Calculations with LDA in FLEUR are used to find out at which pressure the band gap of Ba2TiSnO6 (Fm-3m) equals 3.115 eV, within 0.010 eV. A relaxation with PBEsol preceded these calculations and provided the crystal structures. Only the following settings are available for runs: 0, 2, 4, 6 and 8 GPa.

The first run, at 0 GPa, gives 2.950 eV. An initial calculation at the limit of the range gave a value below the target. Only settings in one direction are therefore left, and 4 GPa follows with 3.108 eV. That is within the tolerance, and the search is complete.